Here we search for the strain along a shortest lattice vector under uniaxial stress that gives HfSnS4 (single layer) a mean nearest-neighbour distance of 2.546 Å, within 0.001 Å, using LDA in VASP 6.6.1. Only the settings 0, +1.5, +3 and +4.5 % are available for runs.

The search begins at +1.5 %, which gives 2.534 Å.

Because stretching a crystal usually moves its atoms apart, a value that is too low points to +4.5 %. That run gives 2.545 Å.

That is close enough to the target of 2.546 Å, and we are done after two runs.